We looked for the pressure that brings the minimum direct gap of ZnSiN2 (Pna2_1) to 4.147 eV, with a tolerance of 0.030 eV, using LDA in SIESTA 5.4.2. The runs were limited to 0, 5, 10, 15 and 20 GPa, so no other settings were available to us.

We started at 15 GPa and got 4.521 eV. The result is too high. With only one point the direction is unclear, so we checked 20 GPa as well: 4.648 eV. Following a straight line through the two latest points, the target should be at roughly 0.3 GPa. At 0 GPa, the closest setting available, we get 4.082 eV. Since the results at 0 GPa and 15 GPa are on either side of the target, the next run is at 10 GPa, in between. It gives 4.385 eV. With the target between the values at 0 GPa and 10 GPa, the obvious next step is 5 GPa, which lies in between: 4.239 eV. The target of 4.147 eV lies between the results for 0 GPa and 5 GPa, which are neighbouring settings, but neither result is within the tolerance. The closest one is 0 GPa with 4.082 eV. A straight line between the two results would reach the target at about 2.1 GPa.